The share of Ga replaced by In at which Ga2SbP (P-4m2) reaches a target density

The aim was to find the share of Ga replaced by In that brings the density of Ga2SbP (P-4m2) to 5.03 g/cm³, within 0.01 g/cm³. The calculations used SevenNet-l3i5 in SevenNet. Only the settings 0, 25, 50, 75 and 100 % can be computed.

The starting point was 100 %, which gave 5.06 g/cm³. The search began at an extreme setting. That run gave a value above the target. All remaining candidates therefore lie on one side. The next run, at 50 %, gives 5.00 g/cm³. Drawing a straight line through the last two results gives about 75 % for the target. The closest setting available, 75 %, gave 5.05 g/cm³. The search ends without a suitable setting. The neighbouring settings 50 % and 75 % bracket the target of 5.03 g/cm³. Both results lie outside the tolerance. The nearer result is 5.05 g/cm³, obtained at 75 %. Linear interpolation places the target at about 65 %.